Which of 15 sheets that contain platinum has a band gap of 1.29 eV within 0.05 eV is determined by PBEsol calculations in GPAW, one candidate at a time. Earlier calculations provide the mean nearest-neighbour distances below for the candidates.

| candidate | mean nearest-neighbour distance (Å) |
|---|---|
| ZrHf2PtS8 | 2.4629 |
| Pt2TeS | 2.4499 |
| PdPtTeSeS2 | 2.3207 |
| Hf2Pt2Se3S5 | 2.4772 |
| Pt2Sn2TeSe3S4 | 2.4804 |
| NbPtSnSe2S4 | 2.4689 |
| ZrPtTe2Se2 | 2.5935 |
| PtO2 | 2.0253 |
| PdPtAsI | 2.5428 |
| Pd2PtSeS5 | 2.3849 |
| Hf2Pt2SeS7 | 2.4488 |
| NbPtSe2S2 | 2.4531 |
| Pt3SnS8 | 2.3967 |
| ZrPtSn2Se4S4 | 2.5108 |
| Pt2SnTeSe3S2 | 2.4788 |

In sheets that contain platinum, earlier results link a larger mean nearest-neighbour distance mostly to a smaller band gap. This trend guides which candidate comes next.

ZrPtSn2Se4S4 comes first and gives 0.57 eV. Too low, so we move to a smaller mean nearest-neighbour distance: Pd2PtSeS5, with 2.3849 Å, gives 1.27 eV. The search ends with Pd2PtSeS5, whose value of 1.27 eV meets the target, after two runs.